Re2MoO9 (P4/mmm): mean nearest-neighbour distance as a function of biaxial strain in the (110) plane

For Re2MoO9 (P4/mmm), the biaxial strain in the (110) plane was sought at which the mean nearest-neighbour distance equalled 1.898 Å to within 0.001 Å. The mean nearest-neighbour distance was calculated with LDA using VASP. Only the settings 0, +1.5, +3 and +4.5 % were accessible to the calculations.

At 0 %, the initial calculation yielded 1.868 Å. The current value was too low, and because stretching a crystal usually moves its atoms apart, the search turned to the side this implied. At +1.5 % the result was 1.880 Å.

Although the previous step moved towards the target, it fell short, and a run at +3 % followed. The result was 1.889 Å. A linear estimate put the target at approximately +4.5 %. The closest setting that could be used was +4.5 %, where the result was 1.898 Å. The value was within the tolerance, so the search concluded after four runs.